## The density of states near the Fermi level of crystals that contain tantalum: selection of a crystal with the wanted value

From 14 crystals that contain tantalum, a crystal with a density of states near the Fermi level of 0.21 states/eV per atom, within 0.03 states/eV per atom, is to be found. Candidates are calculated singly with PBE in FLEUR. Structures relaxed beforehand with PBEsol were used. Each candidate is listed below together with its known mean atomic mass.

| candidate | structure | mean atomic mass (u) |
|---|---|---|
| TaNb3N4 | C2/m | 64 |
| TaNbRuW | F-43m | 140 |
| ZrTaZnPd | P4mm | 111 |
| Ta3NbC4 | P4/mmm | 85 |
| ZrTaC2 | P4/mmm | 74 |
| Sr2TiTaO6 | P4/mmm | 50 |
| TaNb2C3 | P-3m1 | 67 |
| TaNb2CN2 | P-6m2 | 68 |
| TiTa | Pmm2 | 114 |
| TaWMoC3 | R3 | 83 |
| ZrTa2IrSi4 | Pm | 95 |
| TiTaSi4 | Amm2 | 57 |
| TaNb3P4 | Pmmm | 73 |
| TaCu2Ir | P4/mmm | 125 |

Earlier results for crystals that contain tantalum show that those with a higher mean atomic mass mostly have a higher density of states near the Fermi level. This is used to guide the choice of candidates.

First, TaWMoC3 is calculated. Its density of states near the Fermi level is 0.44 states/eV per atom.

Too high. A lower mean atomic mass is chosen next, that of TaNb3N4 (64 u), which yields 0.43 states/eV per atom.

Since the value is too high, Sr2TiTaO6 is calculated next for its lower mean atomic mass of 50 u. The result is 0.21 states/eV per atom.

The crystal sought is thus identified after three runs.